In this protocol the mean nearest-neighbour distance of 13 crystals that contain nickel is calculated one crystal after the other with PBE in the unnamed plane-wave code until one of them reaches 2.517 Å within 0.010 Å.

Already available for every candidate is the mean atomic mass, listed in the following table.

\begin{tabular}{lr}
\hline
candidate & mean atomic mass (u) \\
\hline
Zn4GaNi5 (P4/m) & 62 \\
FeNi2 (I4/mmm) & 58 \\
NiS (NiAs type) & 45 \\
CoNiSi4 (Imma) & 38 \\
YNi2Ge2 (I4/mmm) & 70 \\
MnCo2Ni (Pmm2) & 58 \\
Ni2Cu3 (R-3m) & 62 \\
Al2Ni (I4/mmm) & 38 \\
CoNiAsP (P3m1) & 56 \\
NiPtSn2 (P-3m1) & 123 \\
In4CoNi5AgPd (Pmm2) & 85 \\
Ni2SiGe (P2\_1/m) & 55 \\
FeCoNi4B6 (Cm) & 35 \\
\hline
\end{tabular}

Among crystals that contain nickel, a higher mean atomic mass has in earlier results mostly gone together with a larger mean nearest-neighbour distance. The search uses this to decide which candidate to try. For In4CoNi5AgPd, with which the search opens, the result is 2.571 Å. This is too high, so the next candidate should have a lower mean atomic mass. We choose Zn4GaNi5, whose mean atomic mass is 62 u, and obtain 2.492 Å. From the last two results on a straight line, the target lies at about 69 u in mean atomic mass. The run on YNi2Ge2 (70 u) gives 2.516 Å. With this value inside the tolerance, the crystal sought has been found, and the search ends after three runs.